Search over biaxial strain in the (0001) plane for a set density in La2O3 (P-3m1)

Target: a density of 6.762 g/cm³ for La2O3 (P-3m1), within 0.009 g/cm³. The setting varied is biaxial strain in the (0001) plane, and each run uses PET-MAD-S 1.6+D3(BJ) in UPET. Only the following settings can be calculated: -3, -2, -1 and 0 %.

At 0 %, the first result is 6.718 g/cm³. With the result too low and given that stretching a crystal usually lowers its density, the search moves to -1 %: 6.766 g/cm³. The run at -1 % gives 6.766 g/cm³, which meets the target of 6.762 g/cm³. An exact value of 6.762 g/cm³ would lie at roughly -0.92 %, interpolated between runs.